What share of Ag replaced by Pd brings the longitudinal speed of sound of Ag (fcc) to 4.440 km/s? We accept anything within 0.040 km/s and find it with PBE calculations in VASP. The list of possible settings is short: 0, 50, 75 and 100 %. Nothing outside that list can be run.

A first run at 0 % gives 3.576 km/s. Starting at the edge of the available settings gave a value below what we want. Nothing lies past that edge, so the search can only continue inward, with 75 %. That run gives 4.281 km/s. A straight line through the last two runs reaches the target at about 92 %. The nearest setting we can use is 100 %, and it gives 4.416 km/s. That falls within the tolerance, so we are done.